This search covers 11 crystals that contain zirconium. The goal is a minimum direct gap of 3.921 eV within 0.100 eV, and we calculate candidates one at a time using PBE in Quantum ESPRESSO. We already have the formation energy for all candidates from earlier calculations. Here they are:

| candidate | formation energy (eV/atom) |
|---|---|
| ZrTiSi2O8 (P1) | -2.96 |
| KZrTiBiO6 (Cm) | -2.48 |
| ZrHf3O8 (P2/m) | -3.44 |
| Zr3HfS8 (P-43m) | -1.36 |
| ZrTiSn2O6 (Fm-3m) | -2.23 |
| ZrSiO4 (R-3m) | -2.85 |
| La2ZrPbO6 (R-3) | -2.84 |
| ZrHf2O6 (C222) | -3.24 |
| BaCaZr2O6 (P4/mmm) | -3.21 |
| CaZrHfPbO6 (F-43m) | -2.80 |
| Sr2ZrHfO6 (P4/mcc) | -3.34 |

In earlier results for crystals that contain zirconium, the ones whose formation energy is higher mostly have a minimum direct gap that is smaller, so the formation energy is a useful guide here.

1. First up is ZrHf2O6, with a minimum direct gap of 4.583 eV.
2. The value lies above the target, and ZrSiO4, whose formation energy of -2.85 eV/atom is higher, is tried next. The result is 3.938 eV.

This crystal meets the requirement, which finishes the search after two runs.